The goal is to find, among 14 films that contain manganese, a crystal with a maximum atomic spin moment of 3.677 μB. A deviation of 0.070 μB is accepted. The maximum atomic spin moment of each candidate is computed separately with PBE in Quantum ESPRESSO.

Earlier calculations provide one mean nearest-neighbour distance per candidate. The table lists these values.

| candidate | crystal structure | film | mean nearest-neighbour distance (Å) |
|---|---|---|---|
| MnPBr(100) | Pca2_1 | 8.8 Å | 2.30 |
| MnCoSi(100) | Pnma | 5.7 Å | 2.30 |
| MnNi(110) | CsCl type | 8.3 Å | 2.47 |
| ScMnAu4(010) | C2/m | 3.6 Å | 2.66 |
| MnGaNi2(100) | I4/mmm | 5.7 Å | 2.48 |
| MnCu(11-20) | R-3m | 6.4 Å | 2.56 |
| Nb3Mn3Bi2As4(10-10) | – | 9 Å, Bi at the surface | 2.56 |
| MnNi2Ge(110) | Heusler | 4.1 Å | 2.46 |
| MnNiAs(110) | half-Heusler | 6.0 Å | 2.40 |
| Mn3FeB4(001) | – | 8 Å, Fe at the surface | 1.93 |
| KMnS2(001) | C2/c | 7.3 Å | 2.45 |
| CaMn2Pb2(100) | I4/mmm | 6.8 Å | 2.77 |
| MnCoSb(110) | half-Heusler | 6.2 Å | 2.46 |
| Mn3CoB4(001) | – | 8 Å, Co at the surface | 1.92 |

The choice of candidates follows a trend seen in earlier results for films that contain manganese. In these, a larger mean nearest-neighbour distance usually comes with a larger maximum atomic spin moment.

1. The calculation for MnCoSb(110) comes first. It yields 3.499 μB.
2. The target is higher than this result. A candidate with a larger mean nearest-neighbour distance is therefore chosen. MnCu(11-20), at 2.56 Å, gives 3.888 μB.
3. From a linear estimate through the last two points, the target lies at a mean nearest-neighbour distance of about 2.51 Å. MnGaNi2(100), at 2.48 Å, comes closest and returns 3.785 μB.
4. The target is lower than this result. A candidate with a smaller mean nearest-neighbour distance is therefore chosen. MnNi(110), at 2.47 Å, gives 3.609 μB.

The tolerance is met by this crystal. The search took four runs in total.